# Adjustment of pressure to set the density of MgS (rock salt)

The aim was to find the pressure at which the density of MgS (rock salt) reached 2.76 g/cm³, within 0.02 g/cm³. This was answered with r2SCAN calculations in GPAW. Runs were possible only at the following settings: 0, 3, 6, 9 and 12 GPa.

A first run at 0 GPa gave 2.65 g/cm³. The next setting, 6 GPa, was chosen on the side indicated by the fact that pressure raises the density, as the value so far was too low. It gave 2.84 g/cm³. The last two runs, joined by a straight line, met the target near 3.5 GPa. The next run used 3 GPa, as near as was available, and gave 2.75 g/cm³. The value lay within the tolerance, which ended the search.